We want the strain along [11-20] under uniaxial stress at which Ge (P6_3/mmc) has a volume per atom of 23.707 Å³, with a tolerance of 0.020 Å³. Each run is a PBE calculation in GPAW 26.7.0. Runs can be done at -2.25, -1.5, -0.75 and 0 %, and at no other setting.

We start at 0 %. The result is 23.957 Å³. At this point the result is too high. It is known that stretching a crystal usually gives it more volume. Applying this, the next setting is −0.75 %, and the run gives 23.837 Å³.

The linear estimate from the last two runs is about −1.56 %. At −1.5 %, the nearest available setting, the result is 23.718 Å³. This lies within the tolerance around the target, and the search is complete after three runs.